### Search among films with (001) faces for a crystal with a prescribed ionisation energy

We sought which of 16 films with (001) faces has an ionisation energy of 5.1 eV, within 0.1 eV, calculating the ionisation energy one candidate at a time with HSE06@PBE in GPAW. The crystal structures used in these calculations had previously been relaxed at the PBE level. The following table collects the band gaps of the candidates, which are known from earlier calculations.

\begin{tabular}{lrrr}
\hline
candidate & crystal structure & film & band gap (eV) \\
\hline
Mg2ZnO3(001) & Immm & 13.6 Å & 3.1 \\
SrMoO4(001) & I4\_1/a & 12.2 Å & 5.5 \\
ZnO(001) & rock salt & 4.3 Å & 2.4 \\
Na3AsS4(001) & P-42\_1c & 10.8 Å & 2.9 \\
Si2SeO3(001) & – & 7 Å, Se at the surface & 3.5 \\
SiGe2(001) & Cmcm & 6.6 Å, H-capped & 1.4 \\
NaSb(001) & P2\_1/c & 11.2 Å & 1.3 \\
Si(001) & Cmcm & 19.1 Å, H-capped & 1.1 \\
GaBiO3(001) & C2/m & 6.9 Å & 3.7 \\
WSBr(001) & F-43m & 5.0 Å & 1.1 \\
KNa2I3(001) & – & 11 Å, Na at the surface & 4.2 \\
Ba2HfO4(001) & I4/mmm & 13.6 Å & 4.0 \\
Mg2TeS(001) & – & 12 Å, S at the surface & 1.8 \\
GeSnO4(001) & P2\_1/c & 9.9 Å & 2.0 \\
Na4SnS4(001) & P-42\_1c & 7.0 Å & 3.0 \\
SiGe(001) & Pmma & 5.6 Å, H-capped & 2.6 \\
\hline
\end{tabular}

Among films with (001) faces, a larger band gap has mostly gone with a higher ionisation energy in earlier results, and the choice of candidates is guided by this. The search starts with Mg2ZnO3(001), which yields an ionisation energy of 5.8 eV. Being too high, this led us to a candidate with a smaller band gap, namely ZnO(001) (2.4 eV), for which the calculation gives 6.6 eV. The result for ZnO(001) runs counter to the rule of thumb and lies further from the target, so the band gap does not settle the matter by itself. With the result above the target, we turned to Si(001), whose band gap of 1.1 eV is smaller, and found 4.7 eV. A linear estimate from the last two results places the target near a band gap of 1.4 eV. The closest remaining candidate is SiGe2(001), with 1.4 eV. It gives 4.9 eV. On a linear estimate from the two most recent results, the target corresponds to a band gap near 1.7 eV. The closest remaining candidate is Mg2TeS(001), at 1.8 eV. Its result is 5.1 eV. As this value agrees with 5.1 eV within the tolerance, this is the crystal sought, and the search ends here.